Which of the crystals that contain boron comes closest to the wanted minimum direct gap

This page tracks a search through 10 crystals that contain boron for a minimum direct gap of 6.586 eV within 0.200 eV, with each candidate calculated separately in GPAW 26.7.0 at the HSE06@PBE level. These calculations start from structures that had already been relaxed with PBE. Below, each candidate is shown with its mean atomic mass, known beforehand.

| candidate | mean atomic mass (u) |
|---|---|
| YInB2N4 (Cm) | 35 |
| CaLi4B2O6 (Pnnm) | 14 |
| InBN2 (Cm) | 38 |
| B3SbP2 (Imm2) | 36 |
| BAsO4 (I-4) | 25 |
| B3Sb2As (P3m1) | 58 |
| KBe2BO3F2 (R32) | 17 |
| Al3BP2N2 (Pm) | 23 |
| Al5BP6 (Cm) | 28 |
| AlGaBN3 (C222_1) | 25 |

For crystals that contain boron, earlier results suggest that the mean atomic mass and the minimum direct gap mostly move in opposite directions, so those with a higher mean atomic mass tend to have a smaller minimum direct gap. This guides the choice.

A first calculation for B3SbP2 gives a minimum direct gap of 1.455 eV. Below target. A candidate with a lower mean atomic mass is taken: CaLi4B2O6, mean atomic mass = 14 u, giving 6.513 eV. This crystal therefore fulfils the search, which ends after two runs.